The pressure at which the change in volume per atom of CoNiPd2Ge4 (Pm) attains -4.652 %, within 0.200 %, was located by means of LDA calculations in the unnamed code. Runs are available at 3, 6, 9 and 12 GPa and at no other settings.

We began at 3 GPa, which yielded -1.735 %.

An extreme setting was used for the first run, and its value exceeded the target. The remaining candidates therefore all lay to one side of it. Moving to 9 GPa gave -4.719 %.

With -4.719 % at 9 GPa, the target was met. In total, two runs were required.

Interpolating the results, a value of exactly -4.652 % would be expected at approximately 8.87 GPa.